We search for the strain along [0001] under uniaxial stress at which the mean nearest-neighbour distance of CdHgSeS (R3m) reaches 2.548 Å within 0.001 Å, using Stillinger-Weber calculations in LAMMPS. The available settings are limited to -1.5, -1, -0.5 and 0 %.

We start at 0 % and obtain 2.552 Å. So far the result is too high. From physics, stretching a crystal usually moves its atoms apart. This points to -1 %, and the run gives 2.546 Å. The last two runs define a straight line that meets the target at about -0.67 %. We therefore calculate at -0.5 %, the nearest option, which gives 2.548 Å. This lies within the tolerance of the target, and the search ends here.